I look for an entropy at 298 K of 39.9 J/(K·mol of atoms), within 0.8 J/(K·mol of atoms), among 14 crystals that contain lithium. The calculations are done with PBEsol in Quantum ESPRESSO, one crystal at a time. The following table gives the mean atomic mass of the candidates, which is known beforehand.

```
candidate      structure  mean atomic mass (u)
LiAl2Ru          Heusler                  40.5
LiNbO3               R-3                  29.6
LiHg           CsCl type                 103.8
Li2MgTl          Heusler                  60.6
LiGa2Rh          Heusler                  62.3
Li2S        antifluorite                  15.3
LiPd2Si          Heusler                  62.0
LiAlSi      half-Heusler                  20.7
Li2GaAu            F-43m                  70.1
LiAl3         Cu3Au type                  22.0
LiZnP       half-Heusler                  34.4
Li3AgBr4           Pm-3m                  56.0
Na2LiRh3O6          C2/m                  38.1
Li2AuGe            F-43m                  70.9
```

Earlier results for crystals that contain lithium show that those with a higher mean atomic mass mostly have a higher entropy at 298 K. I use this to guide my choice.

The first candidate is Li2S. It gives 19.7 J/(K·mol of atoms).

That is too low, so I turn to a crystal with a higher mean atomic mass: Li2AuGe, at 70.9 u. It gives 31.3 J/(K·mol of atoms).

The result is too low. The next candidate should have a higher mean atomic mass, so I take LiHg, with 103.8 u, and obtain 39.7 J/(K·mol of atoms).

This is near enough to 39.9 J/(K·mol of atoms), and I take this crystal as the one sought.